## Searching among crystals of space group P4/mmm that contain silver for a prescribed maximum zone-centre phonon frequency without LO shift

Calculations with HSE06 in the unnamed plane-wave code are performed on one candidate at a time to find which of 8 crystals of space group P4/mmm that contain silver has a maximum zone-centre phonon frequency without LO shift of 114 cm⁻¹, within 9 cm⁻¹.

For each candidate, the bulk modulus obtained in earlier calculations is given in the table below.

```
candidate  bulk modulus (GPa)
La2CuAg                    50
TiAlAg2                   105
Cu5Ag                     117
Y3Zn2Ag                    63
Al3NiAg2                  109
InAg2Au                    94
In5Ag                      43
Al4Ni3Ag                  151
```

For crystals of space group P4/mmm that contain silver, it is known from earlier results that the maximum zone-centre phonon frequency without LO shift is mostly higher where the bulk modulus is higher. This relation served as a guide in the search.

The first candidate is Al4Ni3Ag, for which a maximum zone-centre phonon frequency without LO shift of 372 cm⁻¹ is obtained. The result lies above the target. Accordingly, La2CuAg, whose bulk modulus of 50 GPa is lower, is calculated next and gives 107 cm⁻¹. This crystal is therefore the one that was sought, and the search was concluded after two runs.